Calculations with PBEsol in VASP 6.6.1 determine the thickness of a film with (010) faces at which the work function of Ta3CN2 (Cm) comes to 4.46 eV, within 0.01 eV. Calculations are available only at 4.4, 5.9, 7.4 and 8.9 Å.

Starting at 8.9 Å gives 4.49 eV. Since the first run, at an extreme setting, came out too high, only the settings on one side remain. Setting 5.9 Å follows and gives 4.42 eV. The results at 5.9 Å and 8.9 Å bracket the target. A run at 7.4 Å, between them, gives 4.46 eV. The target 4.46 eV is met within the tolerance, which ends the search after three runs.